At what biaxial strain in the (0001) plane does the minimum direct gap of W2Mo2Te7Se (P3m1) come to 0.473 eV (within 0.020 eV)? To find out, we ran rev-vdW-DF2 calculations in VASP. Only a fixed set of settings is available for runs, namely -2, -1, 0, +1 and +2 %.

Our first run is at 0 %, with a result of 0.656 eV. The value is too high, but one run does not show the direction. We try -1 % next and get 0.761 eV.

Drawing a straight line through the last two results puts the target near +1.7 %. We run the closest setting, +2 %, and get 0.480 eV. The target of 0.473 eV is met within the tolerance, and the search ends here.